Among 11 crystals of space group P3m1, we look for a maximum zone-centre phonon frequency without LO shift of 448.4 cm⁻¹ within 7.0 cm⁻¹, calculating one candidate after another with Stillinger-Weber in LAMMPS 22 Jul 2025.

Known values of the bulk modulus, from earlier calculations, are as follows:

```
candidate	bulk modulus (GPa)
Zn6Te2SeS3	99.88
HgCdSe2	52.58
Hg6Te2SeS3	52.85
Zn3Hg3Te5Se	48.75
Zn6Se5S	68.92
Hg8Te2Se3S3	52.56
Cd2Hg6Se3S5	61.29
Zn3CdSe2S2	73.89
ZnCd3Te4	45.70
Cd6Te2SeS3	51.27
Zn2Cd2Te2SeS	57.89
```

For crystals of space group P3m1, earlier results link a higher bulk modulus to a higher maximum zone-centre phonon frequency without LO shift in most cases. Candidates are picked with this in mind.

Starting with Cd6Te2SeS3, we obtain 358.9 cm⁻¹. Too low. The next choice is Zn6Se5S, whose bulk modulus of 68.92 GPa is higher, and its result is 437.7 cm⁻¹. A linear estimate from the last two results gives a bulk modulus of about 71.32 GPa. The closest remaining candidate is Zn3CdSe2S2, at 73.89 GPa, which yields 448.8 cm⁻¹. The result is close enough to 448.4 cm⁻¹, and this crystal completes the search.